Mg2SiGeO6 (Cc): finding the strain along [001] under uniaxial stress that gives the wanted minimum direct gap

Question: at which strain along [001] under uniaxial stress does the minimum direct gap of Mg2SiGeO6 (Cc) reach 3.371 eV, within 0.005 eV? Calculations with PBEsol in VASP 6.6.1 are used to find out. The available settings are -2.4, -1.2, 0, +1.2 and +2.4 %, and no others can be run.

Run 1, at 0 %, yields 3.429 eV. Since the value is too high and the trend is unknown, a test run follows at +2.4 %: 3.373 eV. Close enough to 3.371 eV. Stopped after two runs.